# Finding the biaxial strain in the (010) plane at which In2Ge2O7 (C2/m) reaches a target band gap

The aim is the biaxial strain in the (010) plane at which In2Ge2O7 (C2/m) has a band gap of 3.363 eV, to within 0.010 eV. Calculations use HSE06@PBE in GPAW 26.7.0. The structures used here had earlier been relaxed with PBE. The available settings are 0, +1.2, +2.4 and +3.6 %. No other setting can be run.

First, 0 %: the run gives 3.441 eV. The opening run, at the extreme setting, gave a value above the target. That leaves settings on a single side, and +2.4 % came next, with a result of 3.281 eV. A straight line through the last two runs reaches the target at about +1.2 %. The nearest available setting, +1.2 %, gives 3.368 eV. This meets the target. The answer is +1.2 %, with 3.368 eV, found in three runs.